**Which of the crystals of two elements has the wanted band gap**

The task is to find, among 13 crystals of two elements, one with a band gap of 5.06 eV, give or take 0.20 eV. Each candidate is calculated in turn with PBE in VASP. The geometries used here were relaxed in advance with LDA.

We already know the mean atomic mass of all candidates. Here it is:

| candidate | structure | mean atomic mass (u) |
|---|---|---|
| Cd2Au | I4/mcm | 140.60 |
| Mo4N3 | I4/mmm | 60.83 |
| HfC | rock salt | 95.25 |
| BN | wurtzite | 12.41 |
| TiO2 | C2/m | 26.62 |
| SiSe2 | I-42d | 62.01 |
| Si5Ge | C2/m | 35.51 |
| AuSn | NiAs type | 157.84 |
| Si3Sn | P-4m2 | 50.74 |
| Ti2Ag | I4/mmm | 67.87 |
| ZnPd | R-3m | 85.90 |
| SiO2 | I-42d | 20.03 |
| Ta2O5 | I4/mmm | 63.13 |

Past calculations on crystals of two elements point to a trend. A higher mean atomic mass mostly comes with a smaller band gap. This guides the choice of candidates. The first calculation is for HfC. It yields 0.00 eV. The result is too low. The next pick is BN, with a lower mean atomic mass of 12.41 u. It returns 5.14 eV. This crystal is the one the search was looking for.